Finding the biaxial strain in the (001) plane that gives AgMo (Cmmm) its target Fermi velocity

This memo tracks a search: for AgMo (Cmmm), what biaxial strain in the (001) plane brings the Fermi velocity to 5.871 ×10⁵ m/s within 0.020 ×10⁵ m/s? Each run uses PBEsol in SIESTA. We can run the calculations at -1.6, -0.8, 0, +0.8 and +1.6 % and at no other settings.

At +1.6 %, the first result is 5.700 ×10⁵ m/s. Run one was already at the end of the range, and the value was too low. That leaves one direction to go, so the next run used 0 %. Result: 5.862 ×10⁵ m/s. That is inside the tolerance, so the search stops here after two runs.